The aim is to find, among 9 films that contain indium, a crystal whose minimum direct gap is 0.262 eV to within 0.050 eV. Candidates were calculated one after another using PW91 in SIESTA.

Earlier calculations provide the mean nearest-neighbour distance for every candidate, as given in the following table.

| candidate | crystal structure | film | mean nearest-neighbour distance (Å) |
|---|---|---|---|
| TaInO4(010) | P2/c | 11.6 Å | 1.9667 |
| GaIn2Sb3(010) | Imm2 | 13.8 Å | 2.7752 |
| Ga5In3Bi2N10(11-20) | – | 8 Å, Bi at the surface | 1.9991 |
| Sc2Ga5In3N10(11-20) | – | 8 Å, Sc at the surface | 1.9806 |
| In2BiAs(110) | – | 10 Å, As at the surface | 2.7922 |
| In2PN(11-20) | P3m1 | 7.8 Å | 2.2519 |
| InBi(110) | – | 10 Å, Bi at the surface | 2.9609 |
| Al2Ga5In3N10(11-20) | – | 8 Å, Al at the surface | 1.9341 |
| GaInN2(11-20) | – | 8 Å, In at the surface | 1.9857 |

Within films that contain indium, the mean nearest-neighbour distance and the minimum direct gap have mostly moved in opposite directions in earlier results, those with a larger mean nearest-neighbour distance having a smaller minimum direct gap. The next candidate is chosen accordingly.

For Ga5In3Bi2N10(11-20), the first candidate, the calculated minimum direct gap is 1.490 eV.

The value lies above the target. GaIn2Sb3(010), whose mean nearest-neighbour distance is larger at 2.7752 Å, is therefore calculated next and gives 0.273 eV.

This crystal meets the target within the tolerance and is the one sought.